**Search for a target density among crystals that contain nitrogen**

The aim was to find which of 10 crystals that contain nitrogen has a density of 5.25 g/cm³, within 0.10 g/cm³. Candidates were calculated one after another using revPBE in VASP 6.6.1.

Each candidate is listed below with its known mean atomic mass.

| candidate | structure | mean atomic mass (u) |
|---|---|---|
| ZrHf3N4 | Pm-3m | 85.3 |
| InN | wurtzite | 64.4 |
| TiN | rock salt | 30.9 |
| Si3Ge3N8 | R-3m | 29.6 |
| Mg2MoN2F | P-6m2 | 31.9 |
| InBN2 | P3m1 | 38.4 |
| Ni2BrN | P3m1 | 52.8 |
| Si3Pb3N8 | R-3m | 58.4 |
| ScAlN2 | C2/m | 25.0 |
| Mg2MoBrN2 | P-6m2 | 42.1 |

Earlier results for crystals that contain nitrogen show that those with a higher mean atomic mass mostly have a higher density. This trend guides the choice of candidates.

1. The first calculation, for InBN2, gave 5.84 g/cm³.
2. To lower the result, the next candidate needed a lower mean atomic mass. TiN, with 30.9 u, gave 5.27 g/cm³.

It is therefore the crystal that was looked for. The search required two runs.